Which of 11 crystals that contain indium has a maximum zone-centre phonon frequency without LO shift of 209.22 cm⁻¹, within 20.00 cm⁻¹? Each candidate is calculated in turn. The calculations use PET-OMat-S in UPET 0.3.1. Known values of the mean atomic mass for the candidates are these.

| candidate | structure | mean atomic mass (u) |
|---|---|---|
| In2SbAs | P3m1 | 106.58 |
| Al4In4P3N5 | Pm | 45.64 |
| ScAlInN3 | Imm2 | 38.13 |
| Al3InN4 | P-43m | 31.47 |
| In3Pd3Sn2 | R3m | 112.64 |
| Ga4InN5 | R-3m | 46.37 |
| In2CS | R3m | 68.43 |
| In2B3Sb5 | R3m | 87.09 |
| Li2ScInI6 | Fm-3m | 93.51 |
| In2NiAu | P3m1 | 121.33 |
| InCu6Sn | Fm-3m | 76.85 |

Among crystals that contain indium, a higher mean atomic mass mostly goes with a lower maximum zone-centre phonon frequency without LO shift. Earlier results show this. The choice of candidate follows from it.

The search starts with In2B3Sb5. The result is 584.36 cm⁻¹.

That is too high. The next candidate has a higher mean atomic mass. It is In2NiAu, with a mean atomic mass of 121.33 u. It gives 209.30 cm⁻¹.

The match is found. The search ends here, after two runs.